Using VASP with PBEsol, we calculate the mean nearest-neighbour distance of 12 crystals of space group Imm2 that contain phosphorus one at a time, until one reaches 2.4462 Å within 0.0200 Å.

The table below lists the mean atomic mass of each candidate, which is already known.

| candidate | mean atomic mass (u) |
|---|---|
| B5P3N2 | 17.50 |
| Al3BiAsP | 65.97 |
| InB2P3 | 38.23 |
| Al5As4P | 46.56 |
| Ga3BiAsP | 87.34 |
| AlGaIn3P5 | 59.60 |
| Ga2SbAsP2 | 66.35 |
| In3BiAsP | 109.89 |
| AlGa2In2P5 | 55.09 |
| In7As2P5 | 79.18 |
| AgSi2P3 | 42.83 |
| Al3Ga2As3P2 | 50.71 |

Among crystals of space group Imm2 that contain phosphorus, a higher mean atomic mass has mostly gone with a larger mean nearest-neighbour distance in earlier results, and the search uses this as a guide. For AgSi2P3, the first candidate, the result is 2.2614 Å. The value lies below the target. Next is AlGaIn3P5, whose mean atomic mass of 59.60 u is higher, and it gives 2.4436 Å. Here the search ends, since this is the crystal that was looked for.